The aim here is to find the share of B replaced by Al that gives BN (zinc blende) a density of 3.21 g/cm³, within 0.01 g/cm³. All runs use MACE-MPA-0, in MACE. The calculations cover only the settings 0, 25, 50, 75 and 100 %.

The search starts at 100 %. This gives 3.18 g/cm³. Too low a result at the end of the range leaves only one direction open. The first run gave such a result. The next run therefore uses 75 %. It yields 3.25 g/cm³. No setting meets the target of 3.21 g/cm³. It lies between the results for 75 % and 100 %, which are neighbours. Both miss the tolerance. The nearest result is 3.18 g/cm³, from 100 %. Linear interpolation puts the target at about 89 %.